**Finding the biaxial strain in the (100) plane that gives Nb4N5 (I4/m) the wanted mean nearest-neighbour distance**

The goal is a mean nearest-neighbour distance of 2.0589 Å for Nb4N5 (I4/m), with a tolerance of 0.0040 Å, and the setting we vary is the biaxial strain in the (100) plane. Each run is a PET-MAD-S 1.6 calculation in UPET. We can only run the calculation at a fixed set of settings, namely -4.5, -3, -1.5 and 0 %.

Starting at 0 %, the result is 2.1084 Å.
The value so far is too high. We know that stretching a crystal usually moves its atoms apart, so the next setting should lie on the side that corrects this. That points to −3 %, which gives 2.0716 Å.
Using a straight line through the two latest runs, we'd expect the target at about −4.0 %. We run the nearest setting, −4.5 %, and get 2.0505 Å.
The search ends without a match. Settings −4.5 % and −3 % are neighbours, and the target of 2.0589 Å lies between their results, but neither result is within the tolerance. The closer of the two is −4.5 %, at 2.0505 Å. Drawing a straight line between the two results, the target would be reached at about −3.9 %.

Here are all the runs described above, in the order they were made.

| strain (%) | mean nearest-neighbour distance (Å) |
|---|---|
| 0 | 2.1084 |
| −3 | 2.0716 |
| −4.5 | 2.0505 |